### CoSi (P2_13): finding the pressure that gives a wanted Young's modulus

This entry tracks a search for the pressure that brings the Young's modulus of CoSi (P2_13) to 313.1 GPa, within 1.0 GPa, using PET-OMAD-S calculations in UPET 0.3.1. Calculations are available only at the following settings: 0, 1.5, 3 and 4.5 GPa.

At 0 GPa, the starting point, the result is 305.8 GPa.

The first run sat at one end of the available settings and its value came out too low. That leaves only the settings on one side, so the next run uses 3 GPa, which gives 319.6 GPa.

From the last two runs, a linear estimate places the target at about 1.6 GPa. At 1.5 GPa, the closest available setting, the result is 312.8 GPa.

That is close enough to the target of 313.1 GPa, and the search ends.